Adjusting the pressure until CdPbSeS (P-6m2) has the required density

The question is which pressure gives CdPbSeS (P-6m2) a density of 6.136 g/cm³, to within 0.050 g/cm³. I answered it with PBE+D3(BJ) calculations in GPAW. Runs are only available at 0, 1.5, 3 and 6 GPa.

Starting at 0 GPa: 5.564 g/cm³.

Since pressure raises the density and the value so far is too low, 1.5 GPa is the next setting to try. It gives 5.899 g/cm³.

A linear estimate from the last two runs points to about 2.6 GPa, so I ran the nearest setting, 3 GPa: 6.135 g/cm³.

Close enough to 6.136 g/cm³, so that ends the search after three runs.